Calculations with r2SCAN+D3(BJ) in the unnamed plane-wave code are carried out on 14 sulfur-doped crystals, one at a time, to find one with a maximum gap near the Fermi level of 0.84 eV, within 0.10 eV.

The change in volume per atom of each candidate is known from earlier calculations and is listed below.

\begin{tabular}{lrrr}
\hline
candidate & crystal structure & defect & change in volume (\%) \\
\hline
LuYO2F2 & R3m & S-doped, cell of 24 atoms & 7.2 \\
InCuTe2 & I-42d & S-doped, cell of 32 atoms & -2.1 \\
SrTiO3 & I4/mcm & S-doped, cell of 40 atoms & 3.3 \\
Al4Bi2O9 & Pbam & S-doped, cell of 30 atoms & 4.0 \\
Ga3AlN4 & P3m1 & S-doped, cell of 32 atoms & 4.4 \\
SrCuSeF & P4/nmm & S-doped, cell of 32 atoms & -0.9 \\
Bi3SbTe5Se & R3m & S-doped, cell of 40 atoms & -0.4 \\
InSe & P6\_3/mmc & S-doped, cell of 32 atoms & -0.6 \\
CaSnO3 & R-3 & S-doped, cell of 40 atoms & 2.7 \\
NbGaO4 & C2/m & S-doped, cell of 36 atoms & 3.2 \\
GaAgO2 & Pna2\_1 & S-doped, cell of 32 atoms & 2.7 \\
GaIn3TeSe3 & P3m1 & S-doped, cell of 32 atoms & -1.6 \\
As2Te3 & R-3m & S-doped, cell of 35 atoms & 1.3 \\
BiI & P-1 & S-doped, cell of 32 atoms & -2.3 \\
\hline
\end{tabular}

Previous calculations on sulfur-doped crystals show a tendency for the maximum gap near the Fermi level to be larger when the change in volume per atom is larger. This tendency informs the choice of the next candidate.

For S-doped SrCuSeF, the first crystal considered, the calculation gives 1.89 eV.

Being above the target, this result points to a crystal with a smaller change in volume per atom. S-doped BiI, whose change in volume per atom is −2.3 %, gives 0.81 eV.

With this result the search is complete after two runs. The crystal matches 0.84 eV within the tolerance.